A lattice parameter a of 4.04 Å, within 0.01 Å, was sought for Mn2Al (I4/mmm) by varying the share of Mn replaced by Re. All runs were performed with SOGGA in VASP 6.6.1. The settings available for the runs are limited to 0, 25, 50, 75 and 100 %.

The calculation at 25 %, the first of the series, gave 3.98 Å. As the value was too low and the direction of change was not yet known, a second run was made at 50 %. It gave 4.04 Å. This lies within the tolerance, and the search was ended after two runs.